At which biaxial strain in the (001) plane does the strain normal to the plane of Ag2Se (antifluorite) come to 3.3 %, within 0.5 %? Calculations with r2SCAN in the unnamed plane-wave code are used to answer this. No runs can be made at settings other than -2.4, -1.2, +1.2 and +2.4 %.

At +2.4 %, the first calculation gives -4.3 %. The last result is too low. Given that a crystal that is stretched in a plane usually gets thinner across it, the search moves to -1.2 %. This setting yields 2.3 %. The previous step did not go far enough, so -2.4 % is tried next, with the result 4.7 %. No setting meets the target. -2.4 % and -1.2 % are neighbouring settings whose results bracket 3.3 %, but neither lies within the tolerance. The closer one is -1.2 %, with 2.3 %. A straight line between the two results reaches 3.3 % at about -1.7 %.